### Search over biaxial strain in the (001) plane for the effective hole mass of Si2GeSnO8 (Cmm2)

Calculations with PBE in CP2K 2026.2 determine the biaxial strain in the (001) plane at which the effective hole mass of Si2GeSnO8 (Cmm2) comes to 1.481 mₑ, within 0.005 mₑ. Runs are available only at -3, -2, -1 and 0 %.

At 0 %, the first result is 1.513 mₑ. With the extreme setting, the first result was too high. The search therefore continued on the one remaining side with −2 %, which gave 1.445 mₑ. A linear estimate from the last two results puts the target near −0.9 %. The closest setting is −1 %, which gives 1.478 mₑ. This lies within the tolerance of the target, so the search ends.